Target maximum zone-centre phonon frequency without LO shift of MoS2 (single layer) via control of biaxial strain in its plane

This search determines the biaxial strain in its plane that brings the maximum zone-centre phonon frequency without LO shift of MoS2 (single layer) to 452.95 cm⁻¹, within 1.00 cm⁻¹. Calculations use PBE and are performed in ABINIT 10.8.3. Runs are available only at the following settings: -2.4, -1.2, 0, +1.2 and +2.4 %.

Run 1, at 0 %: 458.49 cm⁻¹. The value is too high, and the direction of change is not yet known. A second run at −2.4 % gives 468.51 cm⁻¹.

Assuming a linear dependence between the last two runs gives +1.3 %. The closest setting available, +1.2 %, yields 452.64 cm⁻¹. This value lies within the tolerance around the target of 452.95 cm⁻¹, so the search stops here.